Ga2SbAs (P-4m2): the biaxial strain in the (110) plane that gives a density of 5.11 g/cm³ within 0.01 g/cm³ is sought. Each run uses PBE in VASP. Runs are possible only at -1.6, -0.8, 0, +0.8 and +1.6 %.

First run at -1.6 % gives 5.30 g/cm³. As stretching a crystal usually lowers its density, a value that is too high calls for a step toward 0 %. That run gives 5.20 g/cm³.

Drawing a line through the last two results gives about +1.44 %. At +1.6 % the result is 5.11 g/cm³. Close enough to the target of 5.11 g/cm³. Search finished.